The aim is to find the biaxial strain in the (001) plane at which the density of BeTe (zinc blende) equals 4.96 g/cm³, within a tolerance of 0.01 g/cm³. The calculations use LAK in VASP. The set of settings at which calculations were possible is limited to -1.6, -0.8, 0, +0.8 and +1.6 %.

At 0 %, the initial run yields 4.85 g/cm³. At this stage the result is too low. It is known that stretching a crystal usually lowers its density, and the search therefore moves to −1.6 %. This setting gives 4.96 g/cm³. With this result inside the tolerance, the search is complete after two runs.